### Which of the crystals of three elements has the desired shear modulus?

Among 11 crystals of three elements, the search is for a crystal with a shear modulus of 81.00 GPa, allowing 5.00 GPa. Each candidate's shear modulus is computed in turn with PET-OMat-S in UPET.

The following table gives the mean nearest-neighbour distance for every candidate, taken from earlier calculations.

```
candidate  structure  mean nearest-neighbour distance (Å)
V3CrO6            R3                                2.019
Ni3Pt3Sb2      P-4m2                                2.730
LiBeSb        P4/nmm                                2.648
CoNi2Pt2         R3m                                2.566
LiNi3C         Pm-3m                                2.025
Sc5Al3N8          Pm                                2.136
Al3Cu2Ir      P4/mmm                                2.590
TaVN2           Imm2                                2.141
Al2SbAs          R3m                                2.541
LiIrS2         P-3m1                                2.470
HfTiS4            Pc                                2.450
```

For crystals of three elements, earlier work suggests a general tendency: where the mean nearest-neighbour distance is larger, the shear modulus is mostly lower. The search makes use of this.

The first calculation, for LiNi3C, yields 64.14 GPa.

The result falls short of the target, and the search turns to a smaller mean nearest-neighbour distance. The choice is V3CrO6, at 2.019 Å, which yields 80.48 GPa.

This is the crystal the search was meant to find, and it took two runs to reach it.